Which of 10 crystals that contain scandium has an effective hole mass of 0.408 mₑ within 0.010 mₑ? To answer this, candidates were calculated one after another using PBE as implemented in the unnamed code.

Earlier calculations provide the minimum direct gap for every candidate. These values are collected in the following table.

\begin{tabular}{lrr}
\hline
candidate & structure & minimum direct gap (eV) \\
\hline
Sc3Ga2N5 & C2/m & 1.5 \\
ScGa2N3 & P6\_3mc & 2.1 \\
Sc3Al2N5 & I4/mmm & 0.4 \\
Y2ScGaN4 & R-3m & 1.5 \\
ScPb2SbO6 & P4/mmm & 2.2 \\
La2ScAlO6 & R3 & 4.1 \\
Sc3In2N5 & C2/m & 1.7 \\
YSc2Al2N5 & R3m & 1.3 \\
Sc2AlN3 & R3 & 2.3 \\
YSc2N3 & Cmcm & 0.5 \\
\hline
\end{tabular}

Earlier results for crystals that contain scandium show that those with a larger minimum direct gap mostly have a larger effective hole mass, and this trend was used to guide the choice of candidates.

For Sc3Al2N5, taken first, the result is 0.327 mₑ. Since the result is too low, a candidate with a larger minimum direct gap was selected, namely YSc2Al2N5 (1.3 eV), which gives 0.433 mₑ. The value lies above the target. The next candidate, YSc2N3, has a smaller minimum direct gap of 0.5 eV and yields 0.351 mₑ. After three runs, the search was stopped without a match. On the basis of the results obtained and the rule used to guide the search, the crystal sought should have a minimum direct gap between 0.5 eV and 1.3 eV, but none of the untried candidates falls within this range. The closest value found was that of YSc2Al2N5, at 0.433 mₑ.